Here we search 9 crystals of space group Fd-3m for one with a minimum direct gap of 1.717 eV, accepting a deviation of 0.090 eV. The calculations, made one candidate at a time, use PBE in VASP. Before these calculations were made, the structures were relaxed with PBEsol.

For every candidate the mean atomic mass is already known, as listed in the following table.

<table>
<tr><th>candidate</th><th>mean atomic mass (u)</th></tr>
<tr><td>La2Ti2O7</td><td>44.1</td></tr>
<tr><td>Ge3N4</td><td>39.1</td></tr>
<tr><td>SnSe2</td><td>92.2</td></tr>
<tr><td>Cd2Sb2O7</td><td>52.8</td></tr>
<tr><td>Si3N4</td><td>20.0</td></tr>
<tr><td>Nb2Hg2O7</td><td>63.5</td></tr>
<tr><td>KAlO2</td><td>24.5</td></tr>
<tr><td>Ca2Nb2O7</td><td>34.4</td></tr>
<tr><td>SnS2</td><td>60.9</td></tr>
</table>

For crystals of space group Fd-3m, earlier results suggest a simple rule: where the mean atomic mass is higher, the minimum direct gap is mostly smaller. We let this rule guide the search.

For the first run we choose Nb2Hg2O7, and obtain 1.078 eV. Because this is too low, the next run is for Cd2Sb2O7, a crystal with a lower mean atomic mass (52.8 u). It yields 0.711 eV. Here the rule of thumb fails: the result for Cd2Sb2O7 is further from the target. The mean atomic mass is a useful guide, but not a complete one. We are below the target, so we look for a lower mean atomic mass. The choice falls on Ca2Nb2O7, with 34.4 u, which gives 1.675 eV. Since the value lies within the tolerance, this is the crystal we set out to find. In total the search required three runs.